Matching a set longitudinal speed of sound across crystals of space group Pmm2

This entry searches 14 crystals of space group Pmm2 for a longitudinal speed of sound of 6.7 km/s. A deviation of 0.1 km/s is accepted. Each candidate is calculated in turn with MACE-MPA-0 in MACE 0.3.16.

Each candidate has a volume per atom from earlier calculations. These values are collected in the table.

```
candidate,volume per atom (Å³)
SrCaZr2O6,14.897
ZrPtSiGe,17.207
ZrTiCr2N4,9.676
Mn2FePd4Pt,14.880
CaZnCu4O6,11.645
Zr2Pt2SiGe3,17.392
SrHgPI,36.128
BaSrHfTiO6,13.770
Ti2CuPd,15.009
TiNbPb2O6,13.683
NbCrW2C4,10.215
CrNi6Mo,11.594
TaNbCo5Ru,12.650
ZrTaAl12WMo,15.361
```

Earlier results for crystals of space group Pmm2 show a trend. Those with a larger volume per atom mostly have a lower longitudinal speed of sound. This guides the choice of candidate.

1. The first candidate is SrHgPI. Its longitudinal speed of sound comes out as 2.7 km/s.
2. The value is too low. The search moves to a smaller volume per atom. For ZrTaAl12WMo, with 15.361 Å³, the result is 6.8 km/s.

With this result the search is complete after two runs. This crystal is the answer.